Crystals that contain silver screened for maximum zone-centre phonon frequency without LO shift

Among 13 crystals that contain silver, the target is a maximum zone-centre phonon frequency without LO shift of 124 cm⁻¹ to within 20 cm⁻¹. Calculations use PBE in SIESTA and treat one candidate at a time.

For each candidate, the volume per atom is known from earlier calculations:

```json
[
  {"candidate": "InAg6Sn", "structure": "P4/mmm", "volume per atom (Å³)": 19.5},
  {"candidate": "CaZn2Ag", "structure": "Heusler", "volume per atom (Å³)": 18.9},
  {"candidate": "TiAg3", "structure": "Cu3Au type", "volume per atom (Å³)": 18.2},
  {"candidate": "AgSe", "structure": "zinc blende", "volume per atom (Å³)": 27.7},
  {"candidate": "AgTe", "structure": "zinc blende", "volume per atom (Å³)": 33.0},
  {"candidate": "AgS3N", "structure": "R3c", "volume per atom (Å³)": 18.5},
  {"candidate": "Cu2AgPd", "structure": "P4/mmm", "volume per atom (Å³)": 14.2},
  {"candidate": "AlNiCuAg", "structure": "F-43m", "volume per atom (Å³)": 13.7},
  {"candidate": "LaAl3Ag2", "structure": "P6/mmm", "volume per atom (Å³)": 20.3},
  {"candidate": "Li2Ag", "structure": "R3m", "volume per atom (Å³)": 17.5},
  {"candidate": "Ag2PtF6", "structure": "P-3m1", "volume per atom (Å³)": 14.0},
  {"candidate": "InAg2Sn", "structure": "Cmmm", "volume per atom (Å³)": 21.8},
  {"candidate": "Ca4Li2CdAg", "structure": "R-3m", "volume per atom (Å³)": 27.9}
]
```

Within crystals that contain silver, earlier results link a larger volume per atom to a lower maximum zone-centre phonon frequency without LO shift in most cases. Candidates are chosen with this in mind.

We start with Li2Ag: 354 cm⁻¹. Since the value is above the target, the next candidate has a larger volume per atom: AgSe at 27.7 Å³, giving 154 cm⁻¹. The last two results, on a straight line, place the target near a volume per atom of 29.2 Å³. We take Ca4Li2CdAg, the closest of the rest at 27.9 Å³, and obtain 263 cm⁻¹. The result for Ca4Li2CdAg departs from the expected trend, which shows that the volume per atom is only a rough guide. The search proceeds. Since the value is above the target, the next candidate has a larger volume per atom: AgTe at 33.0 Å³, giving 122 cm⁻¹. This crystal fits the requirement within the tolerance, which completes the search after four runs.